The question was at which pressure ZrHf2O6 (I4/mmm) would have a minimum direct gap of 4.20 eV, to within 0.01 eV. Calculations with r2SCAN in VASP 6.6.1 were used to answer it. Runs were possible only at the settings 0, 4, 8 and 12 GPa, so the calculations were limited to these values.

I started at 0 GPa, which gave 4.16 eV.
With the first result too low at the outermost setting, only one direction was left to search. I then ran 4 GPa, and it gave 4.20 eV.
The result was within the tolerance, and the search ended here after two runs.